## A search of crystals that contain cobalt by volume per atom

The question is which of 9 crystals that contain cobalt has a volume per atom of 13.8 Å³, within 0.1 Å³. I calculated the volume per atom for one candidate at a time, with LAK in VASP.

For all candidates, the mean atomic mass is known beforehand:

| candidate | structure | mean atomic mass (u) |
|---|---|---|
| GaCo | CsCl type | 64.33 |
| HfCoPt2Si4 | Pm | 92.49 |
| CoPdSiGe | P4mm | 66.52 |
| TiCo3Ir3Mo | P-4m2 | 112.16 |
| TiCo2Mo | Cmmm | 65.42 |
| CoB | CsCl type | 34.87 |
| AlCoCu | half-Heusler | 49.82 |
| CoNi3 | Cu3Au type | 58.75 |
| CoPtMo2 | I4/mmm | 111.48 |

The choice was guided by earlier results for crystals that contain cobalt. In those, a higher mean atomic mass mostly came with a larger volume per atom.

The search began with CoNi3. That gives 11.2 Å³.

The result is below the target. I moved to a crystal with a higher mean atomic mass, HfCoPt2Si4 with 92.49 u. It comes out at 15.5 Å³.

Too high, so I picked CoPdSiGe, whose mean atomic mass is lower at 66.52 u. Its result is 13.8 Å³.

So this is the crystal that meets 13.8 Å³.